**A scan over the strain along [100] under uniaxial stress to reach a wanted band gap for LiGaO2 (P4/mmm)**

Using VASP 6.6.1 with PBEsol, we search for the strain along [100] under uniaxial stress at which LiGaO2 (P4/mmm) has a band gap of 0.980 eV, to within 0.009 eV. Runs can be done at -3.6, -2.4, -1.2 and 0 %, but not at any setting in between or beyond.

The search begins at 0 %, with a result of 1.039 eV. Starting at one end of the range gave a value above what we want. From here the search can only go one way, so we try −1.2 %. The result is 1.005 eV. A straight line through the last two runs reaches the target at about −2.1 %. The nearest available setting is −2.4 %, which gives 0.959 eV. We stop here without a hit. The results for −2.4 % and −1.2 % bracket 0.980 eV, and no setting lies between these two. Neither is within the tolerance. The closer one is −2.4 %, giving 0.959 eV, and a straight-line estimate puts the target at about −1.9 %.